## Exercise: matching a density within a set of crystals that contain niobium

Using VASP and PBE+D3(BJ), the density of 10 crystals that contain niobium is calculated candidate by candidate until one reaches 7.912 g/cm³ within 0.100 g/cm³.

For every candidate, the mean atomic mass is known in advance:

| candidate | mean atomic mass (u) |
|---|---|
| NbSi2 (P6_222) | 50 |
| NbC (rock salt) | 52 |
| SrNbO3 (cubic perovskite) | 46 |
| NbTe2 (C2/m) | 116 |
| NbTe (WC type) | 110 |
| SrHfNbO6 (F-43m) | 51 |
| NaSrHfNbO6 (F-43m) | 48 |
| NbAs (I4_1md) | 84 |
| NbTe (CsCl type) | 110 |
| LiNbO3 (R-3) | 30 |

Earlier results for crystals that contain niobium show that those with a higher mean atomic mass mostly have a higher density. This guides the choice of the next candidate.

To start, we take SrHfNbO6, which gives 5.754 g/cm³. As the value falls short of the target, the next candidate should have a higher mean atomic mass. This is NbAs, at 84 u, which gives 8.152 g/cm³. To bring the value down, NbC is calculated (mean atomic mass 52 u, lower): 7.926 g/cm³. With this crystal the search ends after three runs.